# AlInCu2O4 (P-3m1): reaching a target electron affinity by varying the thickness of a film with (10-10) faces

The aim is an electron affinity of 4.504 eV for AlInCu2O4 (P-3m1), within 0.003 eV, by changing the thickness of a film with (10-10) faces. Each setting was calculated with PBEsol, using VASP 6.6.1. Since the calculations can only be done at 5.3, 8, 10.6 and 13.3 Å, the question really comes down to which of these settings gets closest.

The first run, at 8 Å, gives 4.462 eV. That lies below the target, and from one run there is no way to know the right direction. So I checked 13.3 Å, and it gives 4.506 eV. Since this is within the tolerance, the search is finished, with two runs in total.